### The band gap of HfSeS (P3m1) as a function of biaxial strain in the (0001) plane

We ask at which biaxial strain in the (0001) plane the band gap of HfSeS (P3m1) reaches 0.83 eV, within 0.01 eV. MS2 calculations in GPAW 26.7.0 answer this. Structural relaxation was done separately, with PBE+D3(BJ). Calculations are available only at -1, -0.5, 0, +0.5 and +1 %.

At 0 %, the result is 0.73 eV. This falls short of the target. A single run gives no direction. At −0.5 %, the result is 0.65 eV. Drawing a straight line through the last two results points to about +0.63 %. At the nearest setting, +0.5 %, the result is 0.81 eV. Still short of the target. A run further on, at +1 %, yields 0.86 eV. No setting meets the tolerance. The target of 0.83 eV lies between the results for +0.5 % and +1 %, two neighbouring settings. The closer one is +0.5 %, with 0.81 eV. A straight line between the two results reaches the target near +0.70 %.

All runs described above are listed below in order.

| strain (%) | band gap (eV) |
|---|---|
| 0 | 0.73 |
| −0.5 | 0.65 |
| 0.5 | 0.81 |
| 1 | 0.86 |